Which biaxial strain in the (110) plane brings the volume per atom of W3MoO12 (P4/mmm) to 13.882 Å³ within 0.040 Å³? Runs with PET-OMat-S in UPET 0.3.1 answer this. Calculations exist for -2, -1, 0, +1 and +2 % and for no other settings.

A first calculation at 0 % returns 14.240 Å³. So far the result is too high. We know that stretching a crystal usually gives it more volume. This points to -1 %, which gives 14.059 Å³. The linear estimate is about -2.0 %. We use -2 %, the nearest setting, and obtain 13.877 Å³. The result meets the tolerance. We stop here.